From a pool of 9 crystals that contain hydrogen, one candidate at a time is calculated with r2SCAN+D3(BJ) in GPAW 26.7.0, with the goal of finding a bulk modulus of 19.5 GPa to within 0.9 GPa. Previously computed values of the mean nearest-neighbour distance are collected for all candidates in the following table.

| candidate | structure | mean nearest-neighbour distance (Å) |
|---|---|---|
| K3NaH4 | Pm-3m | 2.712 |
| Na4H3F | Pm-3m | 2.345 |
| Na4HF3 | Pm-3m | 2.305 |
| Na2HF | P4/mmm | 2.322 |
| KH | rock salt | 2.783 |
| NaH | rock salt | 2.373 |
| KNa3H4 | Pm-3m | 2.511 |
| Ca2H2BrCl | P4mm | 2.510 |
| KNaH2 | P4/mmm | 2.619 |

The choice of candidates is guided by the observation, from earlier results for crystals that contain hydrogen, that a larger mean nearest-neighbour distance tends to coincide with a lower bulk modulus.

The search starts with NaH, yielding 26.2 GPa. Since the result lies above the target, the next candidate should have a larger mean nearest-neighbour distance. The choice is KNa3H4 (2.511 Å), giving 21.9 GPa. The last two results, joined by a straight line, point to a mean nearest-neighbour distance of about 2.588 Å. Among the candidates left, KNaH2 is nearest, with 2.619 Å, and gives 19.3 GPa. This crystal therefore meets the criterion of 19.5 GPa, and the search concludes after three runs.